### Finding a given maximum atomic spin moment among crystals that contain antimony

I looked for a crystal among 11 crystals that contain antimony with a maximum atomic spin moment of 3.82 μB within 0.07 μB, calculating one candidate at a time with r2SCAN in GPAW. These values rest on structures relaxed with PBEsol. Below is the density of states near the Fermi level of each candidate, taken from earlier calculations.

| candidate | DOS within 0.2 eV of the Fermi level (states/eV per atom) |
|---|---|
| Fe3Sb (Cu3Au type) | 0.5 |
| V2SbTe (P-6m2) | 0.6 |
| HfCrSb2 (P-3m1) | 0.6 |
| MnIrSb (half-Heusler) | 0.5 |
| VMnSbAs (P3m1) | 0.6 |
| MnCoSb (half-Heusler) | 0.6 |
| Mn2FeSb (F-43m) | 0.9 |
| Cr2SbTe (P-6m2) | 0.3 |
| MnNi2Sb (Heusler) | 0.5 |
| MnNiSb (half-Heusler) | 0.2 |
| Fe2SbTe (P-6m2) | 0.9 |

For crystals that contain antimony, earlier results show a smaller maximum atomic spin moment mostly in those with a higher density of states near the Fermi level. The search follows this.

The search begins with V2SbTe, whose maximum atomic spin moment is 1.85 μB.

That is too low, so the next candidate has a lower density of states near the Fermi level: MnNiSb, at 0.2 states/eV per atom. It gives 3.78 μB.

This crystal is the one being sought, so the search ends after two runs.